Finding a target bulk modulus among crystals of space group P3m1 that contain carbon

To find a crystal with a bulk modulus of 133.5 GPa, within 7.0 GPa, candidates from a set of 12 crystals of space group P3m1 that contain carbon are calculated one by one. The calculations use MACE-MPA-0 in MACE. Earlier calculations give the formation energy for every candidate, as shown in the following table.

```
candidate    formation energy (eV/atom)
Zr3Ta3Al2C4                     -0.6711
Zr2NbSiC4                       -0.0157
TaNbVC3                         -0.5047
TaNbCrC3                        -0.3576
Ta4NbVC2N4                      -0.7483
Si6GeSn2C7                       0.1882
HfMoC                           -0.4487
ZrHf2C2N                        -1.3000
Ta4SnPbC4                        0.1492
TaSi2C3                         -0.0450
Hf2TiC2N                        -1.2702
HfNbCN                          -1.0867
```

Within crystals of space group P3m1 that contain carbon, previous results show an opposite trend between the two properties: as the formation energy increases, the bulk modulus mostly decreases. The next candidate is chosen with this in mind. The first candidate is TaSi2C3, and its bulk modulus comes out as 180.5 GPa. Too high, so the next choice is Si6GeSn2C7, whose formation energy is higher (0.1882 eV/atom). The result is 130.3 GPa. This crystal meets the target of 133.5 GPa, which ends the search.